This search seeks the biaxial strain in the (110) plane for which CaF2 (fluorite) has a volume per atom of 13.014 Å³, with a tolerance of 0.050 Å³. Each run is a PBEsol calculation performed in the unnamed code. Calculations are available only at the following settings: -3, -1.5, 0, +1.5 and +3 %.

Starting at 0 %, one obtains 13.273 Å³. The result up to this point is too high. Given that stretching a crystal usually gives it more volume, the setting −1.5 % is examined next. It gives 13.047 Å³. With this result inside the tolerance, the search is complete after two runs.